## Searching among films that contain mercury for a chosen ionisation energy

Here the search runs over 9 films that contain mercury: the aim is an ionisation energy of 5.15 eV, within 0.03 eV, and each candidate is calculated on its own with PBEsol in VASP. The table that follows sets out the mean nearest-neighbour distance for each candidate, taken from earlier calculations.

```
candidate         crystal structure                     film  mean nearest-neighbour distance (Å)
MgHgTeSe(11-20)                 R3m                    4.4 Å                                2.589
Mg2ZnHg2Te5(010)                 Cm                    6.8 Å                                2.697
Zn3Hg2Te5(100)                I-4m2                    8.8 Å                                2.645
Mg3Zn2HgO6(100)                  C2                    4.9 Å                                1.908
Hg5Se2S3(110)                     –  10 Å, Se at the surface                                2.526
ZnHgSeS(11-20)                 P3m1                    6.0 Å                                2.377
Hg2TeSe(110)                 Pmc2_1                    3.9 Å                                2.636
Hg5Te4S(100)                   Imm2                    4.5 Å                                2.645
CdHg4S5(100)                   Imm2                    8.3 Å                                2.477
```

Among films that contain mercury, a larger mean nearest-neighbour distance has usually gone together with a lower ionisation energy. That pattern steers the search.

Beginning with Hg5Se2S3(110), we obtain an ionisation energy of 5.25 eV.

That is too high, so the next candidate should have a larger mean nearest-neighbour distance: Hg2TeSe(110), with 2.636 Å. It gives 5.16 eV.

This is the crystal being sought, so the search ends here.